## Selection from crystals of three elements for a given density

Search among 12 crystals of three elements for a density of 4.0 g/cm³ within 0.1 g/cm³, calculating one candidate at a time with MACE-MPA-0 in MACE.

Mean atomic mass is known for all candidates and listed here:

| candidate | mean atomic mass (u) |
|---|---|
| ZrTiO4 (Cmmm) | 34 |
| Mg5ZnO6 (P4/mmm) | 24 |
| HfSiC2 (P3m1) | 58 |
| GaIn10Sn (C2) | 111 |
| Ge3Sn7Pb2 (P3m1) | 122 |
| LaPbB12 (P4/mmm) | 34 |
| AlCuRh (Pmmm) | 64 |
| Cs4SeS (R-3m) | 107 |
| Si3Sn9O16 (C222) | 50 |
| CaMoO4 (I4_1/amd) | 33 |
| TiSnO4 (Cmmm) | 38 |
| VFe3N (Pm-3m) | 46 |

Among crystals of three elements, a higher mean atomic mass has mostly gone with a higher density in earlier results. The choice follows this. Beginning with VFe3N, the result is 7.4 g/cm³. The result is too high, so Mg5ZnO6 follows, its mean atomic mass lower at 24 u. Result 4.0 g/cm³. That meets the target. The search ends with this crystal after two runs.